The question is at which thickness of a film with (100) faces the mean nearest-neighbour distance of InCuF4 (C2/m) reaches 2.0048 Å, within 0.0020 Å. It is answered by PET-MAD-S 1.6 calculations in UPET. The runs are restricted to 3.4, 6.9, 10.3 and 13.7 Å.

The first run is made at 3.4 Å, and 1.9887 Å is obtained. Too low a value was returned by the first run, made at an extreme setting. This left settings on a single side, of which 6.9 Å was taken next. It gave 2.0056 Å. With this, the target of 2.0048 Å is met within the tolerance, and the search is ended.